For SiPbAs2 (R3m), the biaxial strain in the (0001) plane is sought at which the density equals 5.748 g/cm³ within a tolerance of 0.020 g/cm³. The calculations use PBE+D3(BJ) in VASP 6.6.1. At settings other than -1.5, -0.75, 0, +0.75 and +1.5 %, no runs could be done.

Starting at 0 %, one obtains 5.657 g/cm³. It is known that stretching a crystal usually lowers its density. With the current value too low, the search therefore moves to -1.5 %, where the result is 5.812 g/cm³. By a linear estimate based on the last two runs, the target lies at about -0.88 %. The next run is therefore at -0.75 %, with the result 5.747 g/cm³. This lies within the tolerance, and the search ends after three runs.